At what pressure does the mean nearest-neighbour distance of La3Ti2N3O4 (I-4m2) reach 2.118 Å, within 0.002 Å? To be settled by PBEsol calculations in VASP 6.6.1. The available settings are 0, 4, 8 and 12 GPa. No runs are possible between or beyond them.

Run 1, at 0 GPa, gives 2.132 Å. The result is too high, and pressure usually brings the atoms closer together. Moved to 8 GPa accordingly, which gives 2.104 Å. Drawing a straight line through the last two points puts the target near 4.0 GPa. The closest setting on offer is 4 GPa. Result: 2.117 Å. This is close enough to 2.118 Å, so the search ends here, after three runs.